**Pressure needed for a given volume per atom in GaInP2 (R3m)**

Calculations with PBEsol, run in VASP, were used to find the pressure that brings the volume per atom of GaInP2 (R3m) to 22.55 Å³, allowing a deviation of 0.02 Å³. Calculations for this entry are available only at 0, 0.5, 1 and 1.5 GPa.

The opening run is made at 0 GPa and comes out at 22.70 Å³. So far the result is too high. It is known that pressure lowers the volume per atom, so 1 GPa is the natural next step, and it gives 22.41 Å³. By a linear estimate from the last two runs, the target should lie near 0.52 GPa. Using the closest available setting, 0.5 GPa, gives 22.55 Å³. The value is close enough to the target of 22.55 Å³, which ends the search after three runs.